Using GFN1-xTB in tblite 0.8.0, we search for the pressure at which the change in volume per atom of SiGe (P3m1) equals −3.5 % within 0.2 %. The available settings are limited to 1, 2, 3 and 4 GPa.

The first run, at 4 GPa, gives −4.4 %. Result of the first run: too low, at the end of the range of settings. The search therefore continues on the one remaining side, with 3 GPa, which gives −3.4 %. The target, −3.5 %, is met within tolerance. Search complete. By interpolation, the value would be exactly −3.5 % at about 3.10 GPa.